**Search over uniaxial strain along z for a chosen shortest interatomic distance of Nb (bcc)**

I want to know at which uniaxial strain along z the shortest interatomic distance of Nb (bcc) reaches 2.855 Å, within 0.001 Å. I answer this with PBEsol calculations in the unnamed plane-wave code. The available runs cover -3, -2.5, -2, -1.5, -1, -0.5, 0, +0.5, +1, +1.5, +2 and +2.5 % and nothing in between.

The run at 0 % comes out at 2.834 Å.

With the value too low, I used what is known from physics: stretching a crystal usually moves its atoms apart. That pointed me to +2.5 %, and the run gave 2.858 Å.

Drawing a straight line through the last two results puts the target at about +2.19 %. At +2 %, the nearest setting I can use, the result is 2.853 Å.

I found no setting that works. +2 % and +2.5 % are neighbouring settings, and the target of 2.855 Å lies between their results, but neither result is within the tolerance. The closer one is +2 %, at 2.853 Å. A straight line between the two results reaches the target at about +2.20 %.